I look for a band gap of 1.400 eV, within 0.060 eV, among 9 crystals that contain phosphorus. The calculations are done with PBEsol+D3 in PySCF, one crystal at a time. For the structures I relied on a prior relaxation with PBEsol, a separate method from the one behind these numbers. For every candidate the mean atomic mass is known in advance, as the following table shows.

| candidate | structure | mean atomic mass (u) |
|---|---|---|
| In2AsP | P3m1 | 84 |
| In2AsP | R3m | 84 |
| AlSbP2 | P3m1 | 53 |
| B12SbP | R3m | 20 |
| Al3SbP2 | I-4m2 | 44 |
| K4ZnP2 | R-3m | 41 |
| AlIn3P4 | P-4m2 | 62 |
| AlGaAsP | Pm | 51 |
| GaAlP2 | P3m1 | 40 |

Within crystals that contain phosphorus, earlier results point to a trend: the mean atomic mass and the band gap mostly move in opposite directions. I choose the next candidate with this in mind.

To begin, I calculate In2AsP (R3m) and obtain a band gap of 0.000 eV. That is too low, so I turn to a crystal with a lower mean atomic mass: AlSbP2, at 53 u. It gives 0.000 eV. Since the value lies below the target, I choose a crystal with a lower mean atomic mass. This is B12SbP (20 u), which gives 2.566 eV. Drawing a straight line through the two latest points, I expect the target at a mean atomic mass of about 35 u. I take GaAlP2, at 40 u, the nearest one left, and obtain 1.397 eV. This is near enough to 1.400 eV, and I take this crystal as the one sought.